## Which of the crystals of space group Pmn2_1 has the wanted band gap

Which of these 10 crystals of space group Pmn2_1 has a band gap of 2.959 eV, within 0.200 eV? The band gap is calculated with HSE06 in VASP, one candidate at a time. The structures used here come from an earlier relaxation with PBEsol.

For every candidate, the mean atomic mass is known in advance. Here it is:

```
candidate  mean atomic mass (u)
YTi2AgO6                   38.9
Li3VO4                     17.0
Sn2SeS                     87.1
InAlSb2                    96.3
GaHO2                      25.7
RuAsP                      69.0
ZrTiO4                     33.8
FeSeS                      55.6
InHO2                      37.0
AlHO2                      15.0
```

As a guide, earlier results show that crystals of space group Pmn2_1 with a higher mean atomic mass mostly have a smaller band gap.

The search starts with ZrTiO4, which gives 4.939 eV. That is above the target. Next comes FeSeS, with a higher mean atomic mass of 55.6 u, and it gives 1.728 eV. From a straight line through the last two points, the target corresponds to a mean atomic mass of roughly 47.2 u. Among the remaining crystals, YTi2AgO6 with 38.9 u comes closest. It gives 2.836 eV. That is close enough to 2.959 eV, which makes this the crystal the search was after.